Picking a crystal by minimum direct gap from crystals that contain sulfur

Question: which of the 15 crystals that contain sulfur has a minimum direct gap of 0.87 eV, within 0.09 eV? I calculate the minimum direct gap with PBE+D3 in CP2K, one candidate at a time. From earlier calculations I already have the formation energy of each candidate:

| candidate | structure | formation energy (eV/atom) |
|---|---|---|
| Hg3Bi2S2Cl8 | C2/m | -0.811 |
| Bi4S3O3 | C2 | -0.719 |
| Zn3Bi2S2Cl8 | C2/m | -0.968 |
| BiSb3S6 | Cm | -0.315 |
| In2SeS | P-6m2 | -0.592 |
| Cd3SeS2 | C2 | -0.608 |
| MgZn5S6 | P3m1 | -1.002 |
| HgPbS2 | R3m | -0.315 |
| NaBiS2 | I4_1/amd | -0.813 |
| NaLaS2 | I4_1/amd | -2.016 |
| Sn4SeS7 | Cm | -0.421 |
| Sn3SeS5 | P3m1 | -0.413 |
| Al2CuAgS4 | I-4 | -0.907 |
| CuAg2TeS3I | Cm | -0.192 |
| AuSbSeS | R3m | -0.050 |

I go by a trend from earlier results for crystals that contain sulfur: the ones with a higher formation energy mostly have a smaller minimum direct gap.

First candidate: Cd3SeS2. Its minimum direct gap comes out as 0.51 eV. Since the value is too low, I pick NaBiS2, whose formation energy is lower at -0.813 eV/atom. Result: 0.87 eV. That is the one. I stop here.